### A target effective electron mass among crystals that contain indium

This search asks which of 15 crystals that contain indium reaches an effective electron mass of 0.37 mₑ, within 0.01 mₑ. We use PBE in VASP 6.6.1 and calculate one candidate at a time.

For each candidate, the band gap is known from previous calculations. These values are collected here.

```
candidate	band gap (eV)
AlGa3In2AsP5 (P1)	1.1
Al2Ga3InN6 (Pm)	1.5
YScInN3 (Cmmm)	0.6
ScTa2InO8 (P2)	3.5
InB2PN2 (P3m1)	0.3
YScIn2N4 (C2)	0.8
YSc2In2N5 (Cmmm)	0.5
YAl2InO6 (R3)	3.2
Ga3InP4 (Cm)	0.9
ScInCdO4 (R3m)	1.2
Al2In4As3P3 (P3m1)	0.4
GaIn2P3 (C222_1)	0.7
Al2GaInSb4 (Pmm2)	0.3
Sc2AlIn3N6 (P1)	1.7
AlGa4InN6 (Cm)	1.5
```

Among crystals that contain indium, earlier results show that the effective electron mass is mostly larger when the band gap is larger. This guided which candidate we tried.

The calculation for InB2PN2, the first candidate, gives 0.19 mₑ. The result is below the target. Following the rule of thumb, we turn to a larger band gap and try YScIn2N4 (0.8 eV), which gives 0.13 mₑ. The result for YScIn2N4 moved away from the target, against the rule of thumb. So the band gap is not all that counts, and we continue the search. We need to bring the value up, so the next crystal should have a larger band gap. We pick Al2Ga3InN6 (1.5 eV) and get 0.17 mₑ. We need to bring the value up, so the next crystal should have a larger band gap. We pick Sc2AlIn3N6 (1.7 eV) and get 0.30 mₑ. Since we are below the target, we look for a larger band gap. For YAl2InO6 it is 3.2 eV, and the result is 0.37 mₑ. We can stop here, since YAl2InO6, at 0.37 mₑ, is close enough to 0.37 mₑ. The search took five runs.